We screen 12 crystals that contain phosphorus for a volume per atom of 16.1 Å³, allowing 0.4 Å³, with sequential SevenNet-0 calculations in SevenNet 0.13.0.

The table below lists the mean atomic mass, which we know in advance for all candidates.

| candidate | mean atomic mass (u) |
|---|---|
| AlP (rock salt) | 28.98 |
| AlGaIn3P5 (R3m) | 59.60 |
| Al2In3As4P (Imm2) | 72.91 |
| AlGa3P4 (Pmm2) | 45.01 |
| Zn2PBr (P-6m2) | 60.41 |
| Be3AlBi2P (P-6m2) | 71.85 |
| Ni2P (P-62m) | 49.45 |
| Cs3KP2O6F2 (Pmn2_1) | 45.27 |
| AlIn2P3 (Cm) | 58.26 |
| ZnCdGe2P4 (I-4) | 55.87 |
| Ga3InSb2P2 (R3m) | 78.68 |
| AlInP2 (P-4m2) | 50.94 |

We select candidates using earlier results for crystals that contain phosphorus, in which a higher mean atomic mass mostly accompanies a larger volume per atom.

We start with AlIn2P3 and obtain a volume per atom of 24.3 Å³. A lower mean atomic mass should lower the result, so we calculate AlP, with 28.98 u, and find 16.2 Å³. The crystal thus meets the target of 16.1 Å³, and no further candidate is needed.